### Target volume per atom of Sb2S3 (R-3m) and the biaxial strain in the (0001) plane that yields it

Using CP2K with PBE+D3(BJ), we locate the biaxial strain in the (0001) plane at which Sb2S3 (R-3m) reaches a volume per atom of 23.9 Å³ to within 0.1 Å³. The available settings are limited to -2.4, -1.2, 0, +1.2 and +2.4 %.

At 0 %, the first calculation yields 23.6 Å³.

We know that stretching a crystal usually gives it more volume. As the present value is too low, the search continues with +2.4 % and obtains 24.1 Å³.

A straight line through the last two runs reaches the target at about +1.4 %. The nearest available setting is +1.2 %, which gives 23.9 Å³.

This satisfies the tolerance, and the search concludes.